Search over isotropic strain for a specified shortest interatomic distance of ZrS2 (CdI2 type)

Target for this series: a shortest interatomic distance of 2.528 Å for ZrS2 (CdI2 type), within 0.002 Å, by adjusting the isotropic strain. Calculations are done with PBEsol in the unnamed code. It should be recorded that runs were possible at -3, -2.5, -2, -1.5, -0.5, 0, +0.5, +1, +1.5, +2.5 and +3 % and at no other settings.

The initial run at 0 % returned 2.534 Å. Given that stretching the lattice lengthens the bonds, a value that is too high indicates on which side the next setting should lie. Accordingly, -0.5 % was chosen and gave 2.529 Å. The result agrees with the target of 2.528 Å within the tolerance, so no further runs are needed. The search took two runs.